**Adjusting biaxial strain in the (001) plane to reach a target volume per atom in TiSi3O8 (P2/m)**

At which biaxial strain in the (001) plane does TiSi3O8 (P2/m) have a volume per atom of 8.60 Å³, to within 0.01 Å³? Calculations with PBEsol in Quantum ESPRESSO are used to answer this. The available settings are 0, +0.5, +1 and +1.5 %, and runs at settings in between are not possible.

A first run at +0.5 % comes out at 8.52 Å³.

The value so far is too low. Because stretching a crystal usually gives it more volume, the next run uses +1.5 %, which gives 8.60 Å³.

With this result inside the tolerance, no further runs are needed.